**Tuning the minimum direct gap of MgZnO2 (R-3m) by biaxial strain in the (0001) plane**

The aim is to find the biaxial strain in the (0001) plane at which the minimum direct gap of MgZnO2 (R-3m) reaches 2.974 eV, within 0.010 eV. Calculations with PBE+D3(BJ) in CP2K 2026.2 are used to answer this. The geometries come from an earlier relaxation with PBEsol. Calculations are available only at -1, 0, +1 and +2 %, so the question can be answered only for these settings.

The search begins at 0 %, where the result is 2.906 eV.

Because the value falls short of the target and one run gives no direction, the next calculation is made at −1 %, with the result 2.971 eV. With this value inside the tolerance, no further runs are needed.